The target is a mean nearest-neighbour distance of 2.018 Å for Li2O (antifluorite), within 0.001 Å. The setting to vary is the biaxial strain in the (001) plane. Each run uses rigid-ion Morse in LAMMPS. The available settings are 0, +1.2, +2.4 and +3.6 %. No others can be used.

We start at 0 %. The result is 2.002 Å.

The value so far is too low. We know that stretching a crystal usually moves its atoms apart. The next setting is therefore +2.4 %. It gives 2.017 Å. This is within tolerance. The answer is +2.4 %, where the value is 2.017 Å. The search used two runs.